# Cr3Ga (Pm-3n) and share of Cr replaced by Nb: a step-by-step search for a wanted density of states near the Fermi level

The task is to find the share of Cr replaced by Nb at which Cr3Ga (Pm-3n) has a density of states near the Fermi level of 1.105 states/eV per atom, give or take 0.030 states/eV per atom. We use PBEsol in VASP and try one setting after another. Only 0, 33.3, 83.3 and 100 % are available as settings for the runs, and any answer must be chosen from among them.

Our first calculation, at 0 %, yields 0.657 states/eV per atom.
Since the first run sat at the edge of the available settings and its value was too low, all remaining candidates lie on one side. Of these, 33.3 % comes next, and it gives 0.878 states/eV per atom.
A straight line through the last two runs reaches the target at about 68 %. The nearest setting available is 83.3 %, and it gives 1.118 states/eV per atom.
That result is close enough to the target, 1.105 states/eV per atom, and the search ends after three runs.